Matching a set band gap within a group of crystals of space group Pm that contain fluorine

Task: find which of 10 crystals of space group Pm that contain fluorine has a band gap of 4.6 eV within 0.2 eV, calculating the band gap with PBE in Quantum ESPRESSO 7.5 for one candidate at a time.

Candidates with their known mean atomic mass:

\begin{tabular}{lr}
\hline
candidate & mean atomic mass (u) \\
\hline
MgPdPt2N3F3 & 62 \\
LaLuY2N3F3 & 59 \\
MgPd3N3F3 & 44 \\
Rb3KCl2F2 & 51 \\
SrCaHf2O4F4 & 52 \\
MgPt3N3F3 & 71 \\
LuSbPNF2 & 63 \\
MgPd2PtN3F3 & 53 \\
La2Y2N3F3 & 55 \\
RbK3Cl2F2 & 39 \\
\hline
\end{tabular}

The choice is guided by earlier results for crystals of space group Pm that contain fluorine: a higher mean atomic mass mostly means a smaller band gap. The first candidate is MgPt3N3F3, with a band gap of 0.0 eV. Too low. Next is Rb3KCl2F2, whose mean atomic mass is lower (51 u). Result: 4.7 eV. So this crystal is the one sought.